At which biaxial strain in the (0001) plane does the minimum direct gap of Ga4Br7 (R-3m) come to 2.50 eV, within 0.01 eV? We answer this with r2SCAN calculations in VASP 6.6.1. We can only run the calculation at -0.75, 0, +0.75 and +1.5 %.

To begin with, we calculate at 0 % and get 2.45 eV. The result is too low, and with just one run the direction is unclear. We therefore try −0.75 %, which gives 2.50 eV. This meets the target of 2.50 eV within the tolerance, so no further runs are needed.